We search 11 crystals that contain cadmium for a band gap of 4.1 eV. The tolerance is 0.1 eV. Candidates are calculated one after the other with HSE06 in VASP. The structures come from an earlier relaxation with r2SCAN.

The known mean atomic masses of the candidates are as follows.

| candidate | mean atomic mass (u) |
|---|---|
| MgZn2CdSi2O8 (C2/m) | 32.26 |
| CdAg2SnSe2S2 (P1) | 83.62 |
| Cd2GeSnAsP3 (Cm) | 73.00 |
| CdHg3Se4 (Cm) | 128.76 |
| Be3CdSe4 (P-43m) | 56.92 |
| MgCd7Si4 (P-43m) | 76.96 |
| MgCdHgSe3 (P3m1) | 95.70 |
| Cs2Cd2I5Br (I4/mmm) | 120.50 |
| CdAg2HgAs2S6 (P1) | 72.58 |
| GaCd2AgSeS3 (Cm) | 72.20 |
| Cd3Te2Se (P-3m1) | 111.90 |

Earlier results for crystals that contain cadmium show that a higher mean atomic mass mostly goes with a smaller band gap. This guides the choice. We start with MgCd7Si4. It gives 0.0 eV. Since this is too low, a crystal with a lower mean atomic mass is taken next: MgZn2CdSi2O8, with a mean atomic mass of 32.26 u, which gives 4.1 eV. This crystal is the one sought, and the search stops.